### Searching over pressure for a target minimum direct gap in K2CuBiBr6 (Fm-3m)

Here we search for one setting. What pressure brings the minimum direct gap of K2CuBiBr6 (Fm-3m) to 1.608 eV? We accept any result within 0.010 eV. The runs use VASP with PBE. Our choice is limited to 0, 1, 2 and 4 GPa. Any other setting is outside what we can compute.

Our starting point is 0 GPa. There the value is 1.492 eV. We started at the extreme setting. The value was too low. So we can only move in one direction, and 2 GPa comes next. It gives 1.634 eV. The runs at 0 GPa and 2 GPa sit on either side of the target. A setting between them is next: 1 GPa. It gives 1.567 eV. So the available settings are not fine enough. The target of 1.608 eV falls between the results for 1 GPa and 2 GPa, two neighbours, and both miss. The closer result is for 2 GPa: 1.634 eV. A linear estimate places the target at about 1.6 GPa.